A search among crystals of space group Immm for a prescribed maximum zone-centre phonon frequency without LO shift

Among 14 crystals of space group Immm, a crystal is sought whose maximum zone-centre phonon frequency without LO shift equals 209.2 cm⁻¹ to within 20.0 cm⁻¹. Candidates are calculated one after the other with PET-OMat-S in UPET.

The table below gives, for each candidate, the mean nearest-neighbour distance from earlier calculations.

| candidate | mean nearest-neighbour distance (Å) |
|---|---|
| Ti4NbN5 | 2.1237 |
| Au3BrCl2 | 2.6484 |
| NbWSi2 | 2.5437 |
| AlIn5As6 | 2.8847 |
| Li2CuO2 | 1.9547 |
| KNa2Cl3 | 2.8674 |
| Zr4NbN5 | 2.2738 |
| Hf4NbN5 | 2.2378 |
| HgPb2S3 | 2.8453 |
| NiAg2 | 2.7222 |
| ZnCd2NiF8 | 2.0749 |
| Al6Co2Pt | 2.4619 |
| ScIn2N3 | 2.2969 |
| V3CN2 | 2.0325 |

The choice is guided by earlier results for crystals of space group Immm, in which those with a larger mean nearest-neighbour distance mostly have a lower maximum zone-centre phonon frequency without LO shift.

1. For NbWSi2, the first candidate, the calculated maximum zone-centre phonon frequency without LO shift is 387.2 cm⁻¹.
2. As the value exceeds the target, the next candidate is chosen with a larger mean nearest-neighbour distance. This is KNa2Cl3 (2.8674 Å), which yields 197.5 cm⁻¹.

Having reached the target after two runs, the search ends with this crystal.